Target for Sc2BeP2S (P-6m2): lattice parameter a of 3.70 Å, tolerance 0.01 Å. The setting varied is pressure. Calculations use PET-MAD-S 1.6+D3(BJ) in UPET. The grid of settings is fixed at 0, 1.5, 3 and 6 GPa, so every run has to use one of these.

First run at 0 GPa gives 3.83 Å. Current result: too high. Because pressure usually shortens the lattice parameters, 3 GPa is the setting to try next. The run gives 3.76 Å. Straight-line estimate: 5.6 GPa. Next run at 6 GPa, the nearest available, returns 3.70 Å. This is within tolerance of the target, so the search ends.

The table gives all runs described here, in chronological order.

| pressure (GPa) | a (Å) |
|---|---|
| 0 | 3.83 |
| 3 | 3.76 |
| 6 | 3.70 |